## Screening crystals that contain germanium for a wanted longitudinal speed of sound

We are looking for a crystal among 11 crystals that contain germanium with a longitudinal speed of sound of 4.9 km/s, give or take 0.2 km/s. Each candidate is calculated in turn with MACE-MPA-0 in MACE. We start from the mean nearest-neighbour distance of the candidates, which earlier calculations have already provided.

| candidate | mean nearest-neighbour distance (Å) |
|---|---|
| Ge5SnN8 (R-3m) | 1.97 |
| HfSi2Ge2Sn3O16 (Pmm2) | 1.88 |
| HfSi2GeO8 (P-1) | 1.82 |
| ZrHfSiGeS8 (I-4) | 2.29 |
| HfIn2GeO7 (Cm) | 1.91 |
| Ba2ZrGeO6 (P4/mmm) | 2.17 |
| Ge4SnPb (P2_1) | 2.56 |
| Ge4TeS3 (R3m) | 2.49 |
| Ni2Si3Ge (Pn-3m) | 2.40 |
| Pd2SiGe (Pmc2_1) | 2.48 |
| Sc4HfSi2GeO14 (Cm) | 1.80 |

To choose among the candidates, we lean on earlier results for crystals that contain germanium. In those, a larger mean nearest-neighbour distance mostly came with a lower longitudinal speed of sound.

The first candidate is HfSi2GeO8, and its longitudinal speed of sound comes out as 8.2 km/s. That is too high, so we pick a crystal with a larger mean nearest-neighbour distance next: Ni2Si3Ge, whose mean nearest-neighbour distance is 2.40 Å. It gives 6.1 km/s. Too high, so the next candidate should have a larger mean nearest-neighbour distance. We take Ge4SnPb (2.56 Å) and get 3.7 km/s. Drawing a straight line through the last two points, the target should be near a mean nearest-neighbour distance of 2.48 Å. We take Pd2SiGe (2.48 Å), the nearest one left, and get 4.8 km/s. So this crystal matches within the tolerance, and the search stops here.